We look for a crystal with a formation energy of -0.60 eV/atom, give or take 0.02 eV/atom, among 8 crystals of space group P3m1. Each candidate is calculated in turn with PBE+D3(BJ) in ABINIT. The mean atomic mass is known beforehand for all candidates and is given in the following table.

```
candidate,mean atomic mass (u)
Ga4Se3S,68.5
Al2SeS,41.2
Al4Se3S,47.1
Mg2PI,51.6
BiSb5Te5Se,127.9
Al4TeSe2S,53.2
GaCuO2,41.3
Bi2Sb4Te5Se,135.2
```

To choose among the candidates, we relied on a trend seen in earlier results for crystals of space group P3m1: a higher mean atomic mass mostly comes with a higher formation energy.

Our first candidate, Al2SeS, gives a formation energy of -0.78 eV/atom.

The last result falls short, so we go to Ga4Se3S, where the mean atomic mass is higher (68.5 u). The calculation gives -0.59 eV/atom.

That matches the target of -0.60 eV/atom, and the search stops after two runs.